**Which thickness of a hydrogen-capped film with (10-10) faces gives the wanted band gap for SiGe (wurtzite)**

Target: a band gap of 0.651 eV for SiGe (wurtzite), within 0.020 eV. The setting to vary is the thickness of a hydrogen-capped film with (10-10) faces. All runs use LDA in SIESTA 5.4.2. Before these calculations, the structures had been relaxed with r2SCAN. The search is limited to 6.8, 10.2, 13.6 and 16.9 Å. Runs cannot be made at any other setting.

The first run is at 10.2 Å. It gives 0.835 eV. Too high so far. To find the direction, the next run is at 6.8 Å. The result is 1.062 eV.

The last step widened the gap. Reversing to 16.9 Å gives 0.638 eV. That is close enough to 0.651 eV. No further runs are needed.